Goal: a minimum direct gap of 2.658 eV, within 0.200 eV, among 17 crystals that contain magnesium. The minimum direct gap comes from HSE06@PBE calculations in GPAW, one candidate at a time. Structural relaxation was done beforehand with PBEsol.

The mean atomic mass of each candidate is already known and is listed below.

```
candidate     structure  mean atomic mass (u)
MgAlGa3CdS8         R3m                  45.0
Mg2SeS           P4/mmm                  39.9
MgF2           fluorite                  20.8
MgPbSe2             R3m                  97.4
MgSnB2O6            R-3                  26.1
Mg5Te4Se            I-4                  71.1
Mg2Be4P3N            Cm                  19.2
Ca2MgP2H4O10        P-1                  17.4
Mg4ZnCdO6         P-3m1                  30.9
Mg2CdO3            C2/m                  34.8
Mg2SiO4           P-3m1                  20.1
Mg3ZnSeS3          Pmm2                  39.2
MgZn2Be2O5           Cm                  25.3
BaCaMg4As4         P2/m                  57.4
MgZnTl2H6         Fm-3m                  50.4
MgZnCdO3             Cm                  41.7
KMgP             P4/nmm                  31.5
```

Among crystals that contain magnesium, the mean atomic mass and the minimum direct gap have mostly moved in opposite directions in earlier results: where the mean atomic mass is higher, the minimum direct gap is usually smaller. The search uses this as a guide.

I start with Ca2MgP2H4O10, which gives 7.636 eV. Too high, so I pick BaCaMg4As4, whose mean atomic mass is higher at 57.4 u. Its result is 1.819 eV. A linear estimate from the last two results gives a mean atomic mass of about 51.6 u. The closest remaining candidate is MgZnTl2H6 (50.4 u). Its result is 1.772 eV. MgZnTl2H6 does not follow the rule of thumb: its result moved away from the target. So mean atomic mass is not the whole story. The search goes on. Since the value is too low, a lower mean atomic mass is needed. Mg2SeS has 39.9 u and gives 3.260 eV. The last two results, on a straight line, call for a mean atomic mass near 44.1 u. MgAlGa3CdS8 comes closest with 45.0 u and gives 2.459 eV. With this, the crystal that meets the target of 2.658 eV is found, and the search ends.